**Screening of crystals of space group Imm2 by longitudinal speed of sound**

The aim is to find, among 16 crystals of space group Imm2, one with a longitudinal speed of sound of 6.4 km/s within 0.1 km/s. Candidates are calculated one after the other with PET-OMAD-S in UPET.

Earlier calculations give the mean nearest-neighbour distance for every candidate, as shown in the following table.

| candidate | mean nearest-neighbour distance (Å) |
|---|---|
| Al5AsP4 | 2.38 |
| HfTaNbC3 | 2.23 |
| In5SbAs4 | 2.65 |
| AlIn6BP6N2 | 2.16 |
| W4SiGe7 | 2.65 |
| MgAl2In2CdS8 | 2.46 |
| Ta4NbWC2N4 | 2.08 |
| TaNbP2 | 2.51 |
| Al5Sb3As2 | 2.53 |
| SiGe3Sn2 | 2.52 |
| Ga5Bi3P2 | 2.50 |
| SiGe | 2.38 |
| Al2InAs3 | 2.48 |
| Si3Sn7 | 2.76 |
| Si9C | 2.17 |
| AlGa4As5 | 2.45 |

Since earlier results for crystals of space group Imm2 mostly pair a larger mean nearest-neighbour distance with a lower longitudinal speed of sound, the candidates are chosen accordingly. A first calculation for Ga5Bi3P2 gives 3.6 km/s. The result falls short of the target. The next candidate therefore has a smaller mean nearest-neighbour distance: Ta4NbWC2N4 (2.08 Å), which gives 6.4 km/s. This result lies within the tolerance, so this crystal is the one looked for.